Goal: find the strain along [100] under uniaxial stress at which Al2Ga2BiAs3 (Pm) has a volume per atom of 25.00 Å³ (±0.01 Å³). All runs used PBE+D3(BJ) in VASP 6.6.1. Runs are only available at -1, -0.5, 0, +0.5 and +1 %.

A first run at −0.5 % gives 24.93 Å³. The value is too low, and since stretching a crystal usually gives it more volume, the next run uses +0.5 %. It gives 25.06 Å³. Drawing a straight line through the last two results gives about +0.04 %. At 0 %, the closest setting, the result is 25.00 Å³. That is close enough, so the search stops after three runs.